For ZrN (rock salt), the pressure is sought at which the volume per atom equals 12.05 Å³ to within 0.03 Å³. The calculations use MACE-MPA-0 in MACE. Calculations are possible at 0, 4, 8 and 16 GPa and at no other settings.

The initial run at 0 GPa gives a value of 12.24 Å³.

As pressure lowers the volume per atom, and the present result is too high, the setting 4 GPa lies on the appropriate side. Its run gives 12.06 Å³.

This is within the tolerance, and the search ends here.